Biaxial strain in the (0001) plane and the mean nearest-neighbour distance of MnSe (NiAs type)

At which biaxial strain in the (0001) plane does the mean nearest-neighbour distance of MnSe (NiAs type) reach 2.6636 Å, within 0.0020 Å? We answer this with PBE calculations in the unnamed plane-wave code. Only the settings -2, -1, 0, +1 and +2 % are available for runs.

The search begins at 0 %, with a result of 2.6755 Å. The value so far is too high. Since stretching a crystal usually moves its atoms apart, the next setting is −1 %, which gives 2.6644 Å. That is close enough to the target of 2.6636 Å, and no further runs are needed.